Which of 13 crystals of space group Cmc2_1 has an effective hole mass of 1.414 mₑ, within 0.040 mₑ? Candidates are calculated one at a time, using r2SCAN in VASP. The table lists the band gap for each candidate. The values come from earlier calculations.

| candidate | band gap (eV) |
|---|---|
| MgZnCdTeSe2 | 1.6 |
| Mg2PN3 | 4.4 |
| BaSrZnP2 | 0.9 |
| MgZn3O4 | 1.8 |
| Li2SnO3 | 2.7 |
| B3AsP2 | 1.3 |
| Mg2PbSe2S | 2.5 |
| Al3As2N | 2.0 |
| Zn3TeS2 | 2.4 |
| Ba2YScSe5 | 1.9 |
| La2Ti2O7 | 3.3 |
| Zn2CdSe3 | 1.6 |
| Mg2HgSe2S | 2.0 |

Among crystals of space group Cmc2_1, a larger band gap mostly goes with a larger effective hole mass. Earlier results show this. The choice of candidate follows it.

1. La2Ti2O7 is calculated first. It gives 3.800 mₑ.
2. The value lies above the target. A candidate with a smaller band gap is needed. BaSrZnP2, at 0.9 eV, gives 0.377 mₑ.
3. The value lies below the target. A candidate with a larger band gap is needed. Ba2YScSe5, at 1.9 eV, gives 0.504 mₑ.
4. The result falls short of the target. So the search moves to a larger band gap, picking Li2SnO3 (2.7 eV). The result is 1.424 mₑ.

This is the crystal that was looked for. The search took four runs.